## Which of the point defects in crystals that contain germanium has the wanted maximum gap near the Fermi level

Goal: among 13 point defects in crystals that contain germanium, one with a maximum gap near the Fermi level of 1.577 eV, within 0.080 eV. The maximum gap near the Fermi level is calculated per candidate with PBEsol in VASP. The following table gives the distance to the site's neighbours of the candidates, taken from earlier calculations.

```
candidate     crystal structure                      defect  mean distance to neighbours (Å)
Si5Ge3                      R3m  Ga-doped, cell of 32 atoms                             2.39
Si2GeSnO8                    Pm                      25% Al                             1.91
Hf2NiPtGe2                  R3m  Al-doped, cell of 24 atoms                             2.57
SiGe4SnN8                    Pm                     12.5% S                             2.37
SiGe2SnO8                  C2/m  Al-doped, cell of 48 atoms                             1.91
Mg4Si2GeSnN8                 P1  Sb-doped, cell of 32 atoms                             2.08
Si9Ge                       I-4   P-doped, cell of 30 atoms                             2.33
GeCS4                       I-4  Al-doped, cell of 30 atoms                             2.28
Si3Ge3N8                     Cc   O-doped, cell of 28 atoms                             1.90
GeO2                     P3_121   B-doped, cell of 27 atoms                             1.47
Si5Ge                      Imm2                      20% As                             2.42
Li2GePbS4                 I-42m  Si-doped, cell of 32 atoms                             2.14
Si3Ge5                    P-43m  As-doped, cell of 32 atoms                             2.51
```

Within point defects in crystals that contain germanium, earlier results show that the maximum gap near the Fermi level is mostly smaller when the distance to the site's neighbours is larger. Candidates are chosen with this in mind.

1. First we calculate Si2GeSnO8 with 25% Al: the maximum gap near the Fermi level is 2.327 eV.
2. The value is too high. Si-doped Li2GePbS4, with a larger distance to the site's neighbours of 2.14 Å, comes next and gives 2.166 eV.
3. We need a lower value and therefore a larger distance to the site's neighbours. The next candidate, P-doped Si9Ge (2.33 Å), yields 0.458 eV.
4. The last two results, joined by a straight line, point to a distance to the site's neighbours near 2.21 Å. Running Al-doped GeCS4, whose distance to the site's neighbours of 2.28 Å is the nearest among those left, gives 1.575 eV.

This is the crystal the search was looking for.